A search among crystals of space group I-4 for a chosen band gap

This search aimed to find, among 14 crystals of space group I-4, one whose band gap came within 0.100 eV of 2.522 eV. Each candidate was calculated in turn with HSE06@PBE using GPAW. Relaxation of the crystal structures had been carried out beforehand with PBEsol.

The following table lists the known mean atomic mass of each candidate.

| candidate | mean atomic mass (u) |
|---|---|
| MgAl2GeN4 | 25.87 |
| MgGa2GeN4 | 36.55 |
| Li2CdSiSe4 | 58.78 |
| ZrSnS4 | 56.36 |
| HfSiSn2O8 | 47.67 |
| Zr2SiGeO8 | 34.26 |
| KLi3H8N4 | 7.75 |
| AgAuRe2O8 | 67.10 |
| MgIn2GeN4 | 47.83 |
| LiGePO4 | 24.93 |
| BeSO4 | 17.51 |
| NaLiAsPN4 | 23.98 |
| ZnAgPS4 | 47.49 |
| AlGaHgS4 | 60.79 |

Earlier results for crystals of space group I-4 showed that those with a higher mean atomic mass mostly had a smaller band gap, and this guided the choice of candidates.

1. For the first candidate, HfSiSn2O8, the calculation gave a band gap of 4.104 eV.
2. This was too high, so a crystal with a higher mean atomic mass was tried next: AlGaHgS4, with a mean atomic mass of 60.79 u. It gave 2.881 eV.
3. The last two results, joined by a straight line, pointed to a mean atomic mass of about 64.64 u. The nearest remaining candidate, AgAuRe2O8 with 67.10 u, gave 2.516 eV.

This crystal met the target within the tolerance, which concluded the search after three runs.